Which of these 10 crystals that contain nickel has a minimum direct gap of 0.861 eV, within 0.040 eV? I calculated the minimum direct gap with r2SCAN in the unnamed plane-wave code, one candidate at a time.

I collected the volume per atom of the candidates from earlier calculations in this table:

```
candidate,structure,volume per atom (Å³)
ScNiSb,half-Heusler,18.71
BaNiO2,Cmcm,15.68
CaNiO2,Cmcm,12.36
KYNiO3,Imm2,12.91
Na2NiO2,Immm,12.13
SrNiCl6,R-3m,24.36
Zr3Ni3Sb4,I-43d,18.80
Ti2AlNi2P,R3m,14.43
NiPbO2,Cmcm,15.42
Lu3YNi4Sb4,P-43m,20.36
```

Among crystals that contain nickel, a larger volume per atom has mostly gone with a smaller minimum direct gap in earlier results, so I let that guide which candidate to try.

I started with NiPbO2, which gives 1.031 eV.

Above the target, so I went to a larger volume per atom. BaNiO2 (15.68 Å³) gives 0.847 eV.

BaNiO2, at 0.847 eV, meets the target.